To locate the share of Ni replaced by Pd giving a lattice parameter c of 4.36 Å (within 0.01 Å) for Ni7Pt (C2/m), a series of PBEsol calculations was run in the unnamed plane-wave code. The grid of settings comprised 0, 3.57, 7.14 and 14.29 % only.

The search began at 0 %, where the value was 4.33 Å.

A value that was too low came from the first run, which used an extreme setting. The remaining settings all lay on one side, so 3.57 % was taken next, with a result of 4.34 Å.

The target had not yet been reached, although the last step went the right way, so the next run was made at 7.14 %, with the result 4.36 Å.

The result met the target of 4.36 Å within the tolerance, so no further runs were made.

In the order of execution, the runs described in this section were as follows.

| share replaced (%) | c (Å) |
|---|---|
| 0 | 4.33 |
| 3.57 | 4.34 |
| 7.14 | 4.36 |